The Drude plasma energy of Mo (bcc) as a function of the strain along [110] under uniaxial stress

This search aims to find the strain along [110] under uniaxial stress at which Mo (bcc) attains a Drude plasma energy of 8.713 eV, to within 0.005 eV, using LDA (VWN) calculations in FLEUR. All structures had previously been relaxed with r2SCAN, a different method from the one used for the properties. Runs were possible at -1, -0.5, 0, +0.5 and +1 % and at no other settings, which limits the question to these points.

A first calculation at 0 % gives 8.693 eV. This is too low, and a single run does not show which way to go, so a second run is made at +1 %. It gives 8.622 eV. A straight line through the last two runs reaches the target at about -0.28 %. The nearest available setting is -0.5 %, which gives 8.694 eV. A linear estimate from the last two runs points to about -0.90 %, so we run at -1 %, the closest available setting, and obtain 8.715 eV. The value is therefore acceptable, and the search concludes after four runs in total.